Calculations with PBEsol in the unnamed plane-wave code are used to locate the biaxial strain in the (100) plane at which LuAgS2 (I4_1/amd) has a density of 7.177 g/cm³, within 0.020 g/cm³. Calculations are available only at -1.6, -0.8, 0, +0.8 and +1.6 %.

The initial run is made at 0 % and gives 7.148 g/cm³. So far the value is too low. It is known that stretching a crystal usually lowers its density. The next run accordingly used -1.6 % and obtained 7.304 g/cm³. With the target bracketed by -1.6 % and 0 %, the next calculation uses -0.8 %, yielding 7.226 g/cm³. Between -0.8 % and 0 % no further setting is available, and neither of their results lies within the tolerance of the target value. The target, 7.177 g/cm³, would be reached at about -0.30 % on a straight line between them. The closest result is that of 0 %, 7.148 g/cm³.